The aim is to identify, among 11 crystals that contain tin, one with a mean nearest-neighbour distance of 2.659 Å (within 0.020 Å), calculating candidates one after another with PBEsol in Quantum ESPRESSO.

Each candidate's mean atomic mass, known before the search, is shown below.

| candidate | structure | mean atomic mass (u) |
|---|---|---|
| SrSnO3 | cubic perovskite | 50.9 |
| TiSnC2 | R-3m | 47.6 |
| Ni6HgSn | R-3m | 83.9 |
| Ni3Sn2Sb2 | C2/m | 93.9 |
| Cs2GeSnI6 | P4/m | 121.9 |
| ZrSnSe4 | P-4m2 | 87.6 |
| HfNi2Sn | Heusler | 103.6 |
| Si2GeSnO8 | P3 | 31.3 |
| GeSn14C | F-43m | 109.2 |
| SiSn3 | P-4m2 | 96.1 |
| La2NiSnO6 | P4/mmm | 55.1 |

Earlier results for crystals that contain tin show that those with a higher mean atomic mass mostly have a larger mean nearest-neighbour distance. This trend guided the choice of candidates.

For Si2GeSnO8, the first candidate, the result is 1.683 Å. Below target. Next is HfNi2Sn, chosen for its higher mean atomic mass (103.6 u), with the result 2.684 Å. From a straight line through the two most recent results, the target corresponds to a mean atomic mass of roughly 101.8 u. The nearest remaining candidate, SiSn3 (96.1 u), gives 2.672 Å. Hence this crystal is the one being looked for, and no further candidates need to be examined.